**Setting the band gap of K6ZnTe4 (P6_3mc) through the biaxial strain in the (0001) plane**

The task is set for K6ZnTe4 (P6_3mc). At which biaxial strain in the (0001) plane does its band gap come to 1.68 eV, within 0.01 eV? Calculations with PBE in VASP 6.6.1 are used to answer this. Available settings: -2, -1, 0, +1 and +2 %. No other settings can be run.

The search is started at 0 %. The result is 1.62 eV. Too low a value is obtained. One run does not show the direction. A second run is therefore made at +2 %, with 1.50 eV. From a linear estimate, the target is expected near -1.0 %. So -1 % is used, as the closest setting. The result is 1.68 eV. The tolerance is met, so no further runs are needed.